The task is to find the thickness of a film with (001) faces that brings the density of states near the Fermi level of Nb (bcc) to 1.156 states/eV per atom within 0.020 states/eV per atom. To this end, calculations were performed with PBEsol in GPAW. It should be noted that results can be obtained only at 4.9, 9.8, 14.7 and 19.6 Å.

The initial run was made at 9.8 Å and produced 1.024 states/eV per atom.

This value is too low, and a single run does not show in which direction to proceed. A second run was therefore made at 19.6 Å, giving 1.295 states/eV per atom.

Since the target falls between the values obtained at 9.8 Å and 19.6 Å, an intermediate setting, 14.7 Å, was chosen next. The result was 1.156 states/eV per atom.

The result is within the tolerance, so no further runs are required.